Selection by effective electron mass from crystals of space group P4/mmm that contain oxygen

Among 11 crystals of space group P4/mmm that contain oxygen, which one has an effective electron mass of 0.525 mₑ to within 0.020 mₑ? I find out by calculating candidates one by one with PBE, in VASP 6.6.1.

From earlier calculations, the candidates have the band gaps shown here.

```
candidate,band gap (eV)
RbLaZr2O6,2.965
LuScAl2O6,1.806
LiLaSn2O6,1.415
HfTi2Ge3O9,1.036
BaSc2HfO6,1.553
BaCaSeO,1.512
Ba3CdP2O,0.625
CsYHf2O6,2.924
Ti2SnPb3O9,1.782
CsLaNb2O7,1.617
ScTaSn2O6,1.607
```

In earlier results for crystals of space group P4/mmm that contain oxygen, crystals with a larger band gap mostly had a larger effective electron mass. I rely on this when picking the next candidate. HfTi2Ge3O9 comes first and gives 0.275 mₑ. To bring the value up I take LuScAl2O6, whose band gap of 1.806 eV is larger. It yields 0.702 mₑ. A straight line through the last two results puts the target at a band gap of about 1.487 eV. Of the candidates left, BaCaSeO comes nearest with 1.512 eV, and it gives 0.399 mₑ. From the last two results, a straight line points to a band gap of about 1.634 eV. I take CsLaNb2O7, whose band gap of 1.617 eV is the closest remaining, and get 0.521 mₑ. The search is complete after four runs, since this is the crystal sought.